## Share of As replaced by Sb as a control on the volume per atom of Al6As5P (Pm)

The task was to find the share of As replaced by Sb that brought the volume per atom of Al6As5P (Pm) to 27.55 Å³, within 0.30 Å³. Calculations were done with PBEsol in VASP. The available runs covered 0, 40, 60, 80 and 100 % and no other settings.

The first run, at 40 %, gave 24.49 Å³.

Too low, with no direction known from one run: the next run was at 80 % and gave 26.57 Å³.

Following a straight line through the previous two runs to about 99 %, we ran at the nearest setting, 100 %, and obtained 27.67 Å³.

This was within the tolerance, and the search ended after three runs.